In this example we ask at which share of Pb replaced by Cd the mean nearest-neighbour distance of CsPbBr3 (cubic perovskite) reaches 3.170 Å, within 0.020 Å. We answer the question with calculations using PBEsol in CP2K. The calculations can be carried out only at the following settings: 0, 25, 50, 75 and 100 %.

A first calculation is made at 25 %. The result is 3.115 Å. So far the result is too low. To find out which direction raises it, we try 50 % and obtain 3.040 Å. The last two runs define a straight line, which crosses the target at approximately 7 %. At the nearest available setting, 0 %, we obtain 3.210 Å. This search finds no suitable setting. The target of 3.170 Å lies between the results of the neighbouring settings 0 % and 25 %, and both are outside the tolerance. The result of 0 %, 3.210 Å, is the closer one. If we draw a straight line between the two results, it reaches the target at about 11 %.

Each run mentioned in this section appears in the table below, in chronological order.

\begin{tabular}{lr}
\hline
share replaced (\%) & mean nearest-neighbour distance (Å) \\
\hline
25 & 3.115 \\
50 & 3.040 \\
0 & 3.210 \\
\hline
\end{tabular}